Matching a required density of states near the Fermi level across films that contain indium

Which of the 13 films that contain indium has a density of states near the Fermi level of 0.374 states/eV per atom, within 0.010 states/eV per atom? To answer this, candidates were calculated one after another with PBEsol in Quantum ESPRESSO.

Earlier calculations provide the mean nearest-neighbour distance of each candidate. These are collected in the following table.

\begin{tabular}{lrrr}
\hline
candidate & crystal structure & film & mean nearest-neighbour distance (Å) \\
\hline
InNi3Pd(100) & – & 7 Å, In at the surface & 2.515 \\
BaIn4(100) & I4/mmm & 9.9 Å & 3.098 \\
AlIn2Pd3(110) & – & 14 Å, Al at the surface & 2.705 \\
InPt2As(100) & Pmn2\_1 & 7.4 Å & 2.514 \\
AlInP2(110) & – & 8 Å, Al at the surface & 2.477 \\
InAgSe2(100) & P4/nmm & 3.9 Å & 2.541 \\
GaInP2(110) & – & 8 Å, Ga at the surface & 2.502 \\
ScIn3(111) & Cu3Au type & 12.9 Å & 3.072 \\
In2NiCu2Au(11-20) & P3m1 & 8.8 Å & 2.583 \\
In3Ag2(0001) & P-3m1 & 11.7 Å & 2.861 \\
In2Hg(100) & I4/mmm & 5.1 Å & 3.123 \\
Al2In3N5(110) & – & 8 Å, Al at the surface & 2.111 \\
Li2InPd(110) & F-43m & 6.7 Å & 2.638 \\
\hline
\end{tabular}

Earlier data for films that contain indium suggest that the mean nearest-neighbour distance and the density of states near the Fermi level vary together: where the mean nearest-neighbour distance is larger, the density of states near the Fermi level is mostly higher as well. The choice of candidates followed this pattern.

1. For the first candidate, AlIn2Pd3(110), the calculation gave 0.386 states/eV per atom.
2. The result lies above the target. The next candidate, Li2InPd(110), has a smaller mean nearest-neighbour distance (2.638 Å) and gave 0.514 states/eV per atom.
3. Against expectation, Li2InPd(110) took the value further from the target. The mean nearest-neighbour distance therefore does not determine the outcome on its own, and the search proceeded. To lower the value, a candidate with a smaller mean nearest-neighbour distance was selected. GaInP2(110), with 2.502 Å, gave 0.379 states/eV per atom.

The target is met by GaInP2(110), with a value of 0.379 states/eV per atom, after three runs.